Reaching a chosen volume per atom in Al5CuW2 (P4/mmm) by adjusting the strain along [100] under uniaxial stress

For Al5CuW2 (P4/mmm), the strain along [100] under uniaxial stress giving a volume per atom of 14.41 Å³ within 0.01 Å³ is sought through r2SCAN calculations in VASP. We considered exclusively the values -0.8, 0, +0.8 and +1.6 %.

Initially, at 0 %, the value is 14.45 Å³.

The value so far is too high. Since stretching a crystal usually gives it more volume, the next run uses -0.8 % and gives 14.41 Å³. This lies within the tolerance of the target, so the search ends after two runs.